The goal is a volume per atom of 25.11 Å³ for AlIn3AsP3 (P3m1), give or take 0.02 Å³. The question is what strain along [0001] under uniaxial stress gets there. We use r2SCAN calculations in VASP to find out. Runs were possible at a fixed set of settings only. These were -0.75, 0, +0.75 and +1.5 %.

The search begins at +1.5 %, with a result of 25.21 Å³. The current value is too high. Here the physics helps, since stretching a crystal usually gives it more volume. The next setting is therefore 0 %. It gives 24.99 Å³. A linear estimate puts the target at roughly +0.82 %. We try +0.75 %, the nearest setting, and get 25.10 Å³. This is close enough. At +0.75 %, the value is 25.10 Å³. The search took three runs.

All of these runs are collected in the table below. They appear in the order they were made.

\begin{tabular}{lr}
\hline
strain (\%) & volume per atom (Å³) \\
\hline
1.5 & 25.21 \\
0 & 24.99 \\
0.75 & 25.10 \\
\hline
\end{tabular}